Screening crystals that contain oxygen for a target effective electron mass

We sought, among 9 crystals that contain oxygen, a crystal with an effective electron mass of 0.443 mₑ to within 0.010 mₑ. Candidates were calculated one after another with HSE06 using the unnamed code. All structures used here were relaxed beforehand with PBEsol. As a starting point, the table below lists the minimum direct gap of each candidate as obtained in earlier calculations.

| candidate | structure | minimum direct gap (eV) |
|---|---|---|
| Sr4GeSnO8 | C2/m | 4.6 |
| Lu2MgHfO6 | R3 | 6.3 |
| MgSc2HfO6 | R3 | 6.5 |
| Sr4SnPbO8 | C2/m | 3.5 |
| SiO2 | P2_1/c | 7.6 |
| Mg2CdHg3O6 | C2/m | 3.1 |
| GeO2 | P2_1/c | 5.0 |
| SnO2 | P2_1/c | 2.2 |
| MgHfAl2O6 | R3 | 6.9 |

Earlier results for crystals that contain oxygen show that those with a larger minimum direct gap mostly have a larger effective electron mass. This trend was used to guide the choice among the candidates.

The search started with MgSc2HfO6, whose effective electron mass comes out as 1.828 mₑ. Since the result is too high, SnO2, whose minimum direct gap is smaller at 2.2 eV, was calculated next, giving 0.262 mₑ. Linear estimation from the two most recent results points to a minimum direct gap of about 2.7 eV. Among the remaining crystals, Mg2CdHg3O6, with 3.1 eV, is closest and gave 0.448 mₑ. With the tolerance met, this crystal is identified as the one sought.